This search looked for a crystal among 11 crystals of four elements whose longitudinal speed of sound was 3.722 km/s to within 0.100 km/s. Each candidate was calculated separately with PBE in VASP.

Values of mean atomic mass, available in advance for all candidates, are listed here.

| candidate | structure | mean atomic mass (u) |
|---|---|---|
| AlInSbP | Pm | 74 |
| Li4ZnCd3As4 | P-43m | 61 |
| AlCuAsBr | I2_12_12_1 | 61 |
| Na2BiSbO4 | C2 | 55 |
| MnAlCoCu | P4mm | 51 |
| CaMg2AsN | C2/m | 36 |
| LiPbIO | C2/m | 89 |
| Ge2Sn2Te3Se | Cm | 106 |
| Al3InAs3P | Pmm2 | 56 |
| GaCo4AuS8 | F-43m | 54 |
| Ba2LuNbO6 | Fm-3m | 64 |

Among crystals of four elements, a higher mean atomic mass had mostly gone with a lower longitudinal speed of sound in earlier results, and the choice was guided by this.

1. MnAlCoCu was calculated first and gave 5.809 km/s.
2. To bring the value down toward the target, AlInSbP was taken next for its higher mean atomic mass of 74 u. The result was 4.574 km/s.
3. A straight line through the last two results put the target at a mean atomic mass of about 90 u. Of the remaining candidates, LiPbIO came nearest, with 89 u, and it gave 2.224 km/s.

Outcome of the search: no match. Following the results and the rule used to choose candidates, the mean atomic mass of the wanted crystal was expected to lie between 74 u and 89 u. No untried candidate was in that window. The closest value, 4.574 km/s, came from AlInSbP.